This search concerns NaNO2 (Imm2) and its volume per atom. The target is 13.264 Å³, with a tolerance of 0.020 Å³. The setting to vary is the biaxial strain in the (100) plane, and the runs use PBE+D4 in CP2K. The only settings that can be computed are -3.6, -2.4, -1.2 and 0 %.

The search starts at 0 %. The result is 13.567 Å³. The current value is too high. From physics, stretching a crystal usually gives it more volume. The search therefore moves to -1.2 %. This run gives 13.402 Å³. The last two runs define a straight line. That line meets the target at about -2.2 %. The next run is at the nearest available setting, -2.4 %, and gives 13.255 Å³. This is within the tolerance of the target. The search stops here.